Biaxial strain in the (001) plane and the mean nearest-neighbour distance of NiW (P4/mmm)

We seek the biaxial strain in the (001) plane for which the calculated mean nearest-neighbour distance of NiW (P4/mmm) equals 2.5874 Å within 0.0040 Å. All runs use PBEsol in GPAW. For this question, the available settings are -3.6, -2.4, -1.2 and 0 % only.

At 0 %, the starting point, the result is 2.6303 Å. Result so far: too high. Physical basis for the next step: stretching a crystal usually moves its atoms apart. Next setting: -1.2 %, giving 2.6191 Å.

A straight line through the last two runs reaches the target at about -4.6 %. The nearest available setting is -3.6 %, which gives 2.5555 Å. A straight line through the last two points puts the target near -2.4 %. We run at -2.4 %, the nearest available setting, and obtain 2.5873 Å. This meets the target of 2.5874 Å within the tolerance. The search is complete.